We search 12 films that contain indium for one with an ionisation energy of 5.184 eV (to within 0.040 eV), calculating candidates one by one with LDA in Quantum ESPRESSO.

We start from the band gap of the candidates, as found in earlier calculations.

```
candidate,crystal structure,film,band gap (eV)
ScInCu2O4(11-20),P-3m1,4.8 Å,0.493
AlInSbN(11-20),R3m,3.8 Å,1.531
Al2Ga2InAs5(11-20),R3m,4.0 Å,1.609
In2O3(0001),R-3c,9.6 Å,1.486
AlGaInAs3(11-20),P3m1,4.1 Å,1.585
GaInSbAs(11-20),P3m1,4.2 Å,1.330
InAs(11-20),wurtzite,6.4 Å,0.928
GaIn2As3(100),I-4m2,4.2 Å,1.092
AlIn4As2P3(11-20),R3m,6.2 Å,0.439
InBP2(11-20),R3m,3.6 Å,1.129
Sc2InN3(110),I4/mmm,6.7 Å,1.361
In3As2P(010),Imm2,6.3 Å,0.391
```

In earlier results for films that contain indium, candidates with a larger band gap were mostly those with a higher ionisation energy. This informs which one we try next. We start with AlIn4As2P3(11-20), which gives 5.369 eV. The result is above the target. Next is In3As2P(010), with a smaller band gap of 0.391 eV, giving 5.206 eV. With this result the crystal meets the target of 5.184 eV, and we stop after two runs.